### Screening crystals of space group P3m1 that contain selenium by elastic constant C11

The question for this part of the work was which of 9 crystals of space group P3m1 that contain selenium reaches an elastic constant C11 of 81.3 GPa, within 1.0 GPa. We answered it with Stillinger-Weber calculations in LAMMPS, one candidate after another.

For each of the candidates, the volume per atom is available from previous calculations, as shown below.

| candidate | volume per atom (Å³) |
|---|---|
| Cd4Hg2SeS5 | 25.389 |
| Hg8Te2Se3S3 | 28.147 |
| Zn6Se5S | 22.299 |
| Hg2TeSe | 30.838 |
| Cd6Se5S | 27.191 |
| Hg6Se5S | 27.603 |
| Hg8SeS7 | 25.478 |
| Cd2Hg2TeSe3 | 29.307 |
| Zn2TeSe | 25.638 |

The selection was guided by the trend seen earlier for crystals of space group P3m1 that contain selenium, in which a larger volume per atom mostly comes with a lower elastic constant C11. Our starting point was Zn2TeSe, for which the calculation gave 132.3 GPa. That was higher than wanted, so the search continued with Hg2TeSe, which has a larger volume per atom at 30.838 Å³. Its result was 68.8 GPa. A straight line through the last two results puts the target at a volume per atom of about 29.814 Å³. Of the remaining candidates, Cd2Hg2TeSe3 comes nearest with 29.307 Å³, and it gave 81.3 GPa. That matches the target of 81.3 GPa, and the search was complete.